The aim is to find the strain along [0001] under uniaxial stress that brings the Fermi velocity of TiMoC2 (R-3m) to 5.28 ×10⁵ m/s, with a tolerance of 0.01 ×10⁵ m/s. Runs were done with PBE in SIESTA. Geometries were taken from a previous relaxation with r2SCAN. The available settings are limited to -1.2, 0, +1.2 and +2.4 %.

A first calculation was made at 0 %, giving 5.23 ×10⁵ m/s. As the result is too low and the direction is not yet clear from one point, -1.2 % was tried as well. This gives 5.27 ×10⁵ m/s. The result is close enough to the target of 5.28 ×10⁵ m/s, and two runs were needed in total.